Looking through crystals of space group R3m for the target minimum direct gap

We go through 11 crystals of space group R3m one at a time, computing the minimum direct gap with AM05 in VASP 6.6.1, until one lands within 0.09 eV of 0.73 eV. The structures come from an earlier relaxation with PBE, a different method from the one used here. We already have the mean atomic mass of each candidate, listed here:

| candidate | mean atomic mass (u) |
|---|---|
| Sn4SeS7 | 64.9 |
| GaBAs2 | 57.6 |
| Al3Ga4P7 | 41.2 |
| Si6GeC7 | 23.2 |
| AlGa2B2P5 | 34.3 |
| Mg2ZnGeO4 | 31.3 |
| Al2In5As3P4 | 69.8 |
| GeTe | 100.1 |
| NaBiSeS | 85.8 |
| Si2GeN4 | 26.4 |
| Hf4SeS7 | 84.8 |

The choice follows a trend from earlier results: in crystals of space group R3m, the mean atomic mass and minimum direct gap mostly move in opposite directions, so a higher mean atomic mass points to a smaller minimum direct gap.

1. First candidate: Si6GeC7. Its minimum direct gap comes out at 3.00 eV.
2. Since the value is too high, we try NaBiSeS, which has a higher mean atomic mass (85.8 u). Result: 1.45 eV.
3. The result lies above the target. Next is GeTe, whose mean atomic mass is higher (100.1 u), and it yields 0.72 eV.

That settles it. This crystal is the one sought, found after three runs.